We search among 12 crystals of space group C222_1 for one with a minimum direct gap of 1.411 eV. A difference of 0.200 eV is allowed. Each candidate is calculated in turn with PBEsol in VASP 6.6.1.

Earlier calculations give the mean nearest-neighbour distance of each candidate. The table below lists them.

| candidate | mean nearest-neighbour distance (Å) |
|---|---|
| Li2BeSiO4 | 1.7096 |
| GeO2 | 1.7387 |
| La3TaO7 | 2.1525 |
| AlGaInP3 | 2.3963 |
| SiCO4 | 1.4261 |
| CO2 | 1.3833 |
| SiSe2 | 2.2919 |
| TiO2 | 1.8063 |
| Sc3TaO7 | 2.0155 |
| Na2ZnGeO4 | 1.9159 |
| LaAs3O9 | 1.7421 |
| GeSe2 | 2.3783 |

Earlier results hold a useful hint for crystals of space group C222_1. Those with a larger mean nearest-neighbour distance tend to have a smaller minimum direct gap. So the mean nearest-neighbour distance guides the search.

Our first choice is CO2. The calculated minimum direct gap is 6.913 eV.

This lies above the target. So we move to a larger mean nearest-neighbour distance. AlGaInP3 has 2.3963 Å and gives 1.477 eV.

That is close enough. AlGaInP3 gives 1.477 eV, which matches the target of 1.411 eV.